# Screening crystals that contain sulfur for a given formation energy

This section searches 12 crystals that contain sulfur for a crystal with a formation energy of −1.256 eV/atom, allowing a deviation of 0.040 eV/atom. Calculations with LDA in SIESTA are carried out for one candidate after another.

Before the search, the mean atomic mass of all candidates is known. The values are given below.

| candidate | structure | mean atomic mass (u) |
|---|---|---|
| Zn2Cd4Te3S3 | C2 | 88.3 |
| Ga3InSe3S | P3m1 | 74.1 |
| Hg4TeSe2S | Cm | 140.0 |
| WS2 | P6_3/mmc | 82.7 |
| CdCu2SnSe3S | Cm | 78.4 |
| GePbSeS | Pm | 97.7 |
| NbVS4 | P-6m2 | 45.3 |
| NbReTeS3 | P3m1 | 83.8 |
| ReWSn2S8 | P3m1 | 72.0 |
| SnPb4Te4S | R3m | 149.0 |
| Ta2SeS3 | P3m1 | 89.5 |
| Nb2WMoS8 | Cm | 60.2 |

Earlier results for crystals that contain sulfur indicate that the mean atomic mass and the formation energy mostly rise together. Candidates with a higher mean atomic mass are therefore expected to have a higher formation energy.

The calculation for Hg4TeSe2S, the first candidate, gives −0.226 eV/atom.

Because the last result is too high, the search moves to a crystal with a lower mean atomic mass, namely Nb2WMoS8 (60.2 u). The result is −1.211 eV/atom.

The last two results, joined by a straight line, indicate a mean atomic mass of about 56.6 u. The next candidate is therefore NbVS4, whose mean atomic mass of 45.3 u is closest, and the calculation gives −1.239 eV/atom.

This is close enough to the target of −1.256 eV/atom, and the search among the crystals ends here.